Finding the biaxial strain in the (0001) plane that gives Li2IrReO6 (R3) a target volume per atom

I look for the biaxial strain in the (0001) plane at which the volume per atom of Li2IrReO6 (R3) comes to 9.924 Å³, within 0.020 Å³, using PBEsol in VASP 6.6.1. Runs were possible only at -2, -1, 0, +1 and +2 %, so the answer is limited to these settings.

At 0 %, the first result is 9.853 Å³. The value so far is too low. Since stretching a crystal usually gives it more volume, I moved to +1 %, which gave 9.937 Å³. This falls within the tolerance, so I ended the search. Between the runs, interpolation gives about +0.85 % for exactly 9.924 Å³.